**Finding the pressure at which NaCrO2 (C2/m) reaches a target lattice parameter c**

We sought the pressure at which the lattice parameter c of NaCrO2 (C2/m) reaches 5.4901 Å, within 0.0070 Å, using PBEsol calculations in VASP. Only the settings 0, 4, 8 and 12 GPa are accessible in the present set of runs.

We started at 0 GPa, which gives 5.5929 Å.

At this stage the result was too high. It is known that pressure usually shortens the lattice parameters, so 8 GPa was chosen next, giving 5.4881 Å. Since this result is within the tolerance, no further runs were needed. In total, the search took two runs.